Calculations with MACE-MPA-0 in MACE were run on 14 crystals of three elements, one at a time, to find one whose elastic constant C33 reached 606 GPa within 20 GPa.

The table below records the volume per atom of the candidates, taken from earlier calculations.

```
candidate   structure  volume per atom (Å³)
CdCu2O3          P3m1                  13.2
TaCo2Ir        P4/mmm                  13.2
Fe2Co3Ni         P3m1                  11.4
CsTaCl3      P6_3/mmc                  27.8
TaVC2           P-3m1                  10.6
MgHgS2          P-4m2                  25.1
AlInO3            R32                  10.8
Cu6AgPt         P-6m2                  13.2
NbVC           P4/nmm                  12.3
YScAs2         P4/mmm                  23.0
Al2TeC          I-42d                  18.8
CrPtSb2         P-3m1                  20.8
Si4GeSn          P3m1                  23.2
Co2Ni3Si10       R-3m                  13.2
```

The next candidate was chosen using earlier results for crystals of three elements, in which a larger volume per atom mostly came with a lower elastic constant C33.

The first crystal calculated was NbVC, with a result of 502 GPa.

Result too low. Moved to a smaller volume per atom with TaVC2 (10.6 Å³): 612 GPa.

The value fell within the tolerance, so the search ended with this crystal.